The volume per atom of MoS2 (P6_3/mmc) depends on the biaxial strain in the (0001) plane. We look for the biaxial strain in the (0001) plane that gives 17.668 Å³, within 0.090 Å³. For this we run PBE+D3(BJ) calculations in VASP. Settings in between cannot be run. The allowed settings are -3, -1.5, 0, +1.5 and +3 %.

We begin with 0 %. This gives 17.265 Å³. Our value is too low. It is known that stretching a crystal usually gives it more volume. This points to +3 % as the next setting. With +3 %, the value is 18.139 Å³.

A straight line through the last two runs reaches the target at about +1.4 %. The nearest available setting is +1.5 %. It gives 17.698 Å³. This value is close enough to the target. No further runs are needed.